Among 15 crystals that contain indium, the one sought has a Fermi velocity of 5.9 ×10⁵ m/s, allowing 0.4 ×10⁵ m/s. Its Fermi velocity is obtained candidate by candidate with PBE+D3(BJ) in VASP 6.6.1.

The table lists the candidates with their known mean atomic masses.

```
candidate	mean atomic mass (u)
InSe (zinc blende)	96.90
InN (WC type)	64.41
LiIn (P4/mmm)	60.88
InAs (NiAs type)	94.87
InTe (NiAs type)	121.21
InSe (P6_3/mmc)	96.90
AlInO2 (P4/mmm)	43.45
In2Cu (I4/mmm)	97.73
YInCl2 (R3m)	68.66
InBBiAs (R3m)	102.38
InAg (C2/m)	111.34
InS (P6_3/mmc)	73.44
InAuO2 (P3m1)	85.95
InAg (P4/mmm)	111.34
InAg3 (Cu3Au type)	109.61
```

Earlier results for crystals that contain indium show that those with a higher mean atomic mass mostly have a higher Fermi velocity. This guides the choice among the candidates. The search opens with InAg3, whose Fermi velocity comes out as 12.1 ×10⁵ m/s. Since the result exceeds the target, InS follows, its mean atomic mass being lower at 73.44 u. The result is 5.7 ×10⁵ m/s. This is the crystal the search was looking for, found after two runs.